The target is an effective electron mass of 0.427 mₑ, with a tolerance of 0.010 mₑ, and the candidates are 9 crystals of space group R-3m. Their effective electron mass is calculated one by one with rev-vdW-DF2 in VASP. The minimum direct gap of each candidate, known from earlier calculations, is listed in the table below.

| candidate | minimum direct gap (eV) |
|---|---|
| Bi2TeSe2 | 0.52 |
| CdCl2 | 3.45 |
| GaS | 1.38 |
| GeBi2Te4 | 0.50 |
| SnPbCl4 | 2.65 |
| GeBi2Sb2I2 | 0.30 |
| SnPbI4 | 1.86 |
| ZnI2 | 1.74 |
| SnPbBr4 | 2.13 |

The choice was guided by a trend seen in earlier results for crystals of space group R-3m, namely that a larger minimum direct gap mostly comes with a larger effective electron mass. The search begins with GeBi2Te4, for which the calculation gives 0.123 mₑ. With the result too low, SnPbBr4 is chosen next for its larger minimum direct gap of 2.13 eV. It gives 0.422 mₑ. This crystal therefore meets the target of 0.427 mₑ, and no further candidates need to be examined.